This section finds the thickness of a film with (11-20) faces that gives MgCd2O3 (P3m1) a band gap of 3.10 eV. The tolerance is 0.05 eV. HSE06 calculations in VASP 6.6.1 are used. All structures had first been relaxed using PBE. Only the settings 3.5, 5.2, 7 and 8.7 Å can be used.

At 8.7 Å, the first run gives 2.14 eV. The search started at an end of the range. That result is too low. The remaining settings all lie on one side. We run 7 Å next and obtain 2.31 eV.

We go further in the same direction, to 3.5 Å. The result is 3.07 eV. This is within the tolerance, so the search ends.